Target: a maximum zone-centre phonon frequency without LO shift of 288.2 cm⁻¹ for CdS (wurtzite), within 0.6 cm⁻¹. Setting varied: biaxial strain in the (0001) plane. Each run is calculated with PBEsol in VASP. Runs are available only at the following settings: -1, 0, +1 and +2 %.

The initial run is made at 0 % and gives 296.2 cm⁻¹. This is too high, and one run does not show which way to go. A second run at +1 % gives 292.1 cm⁻¹. The linear estimate from the last two runs is about +2.0 %. The run at +2 %, the closest available setting, gives 288.0 cm⁻¹. This is within the tolerance of the target, and the search ends after three runs.